This section describes a search for the biaxial strain in the (100) plane that brings the volume per atom of NiPtIr2Si4 (Pm) to 13.88 Å³, within a tolerance of 0.02 Å³. All runs used PBE in VASP 6.6.1. Only the settings -2.4, -1.6, -0.8 and 0 % are accessible in these calculations.

The search begins at −0.8 %, with a result of 14.15 Å³.

At this point the value is too high. It is known that stretching a crystal usually gives it more volume. Following this, we chose −2.4 %, which gives 13.89 Å³. This value is close enough to the target of 13.88 Å³, and no further runs are needed.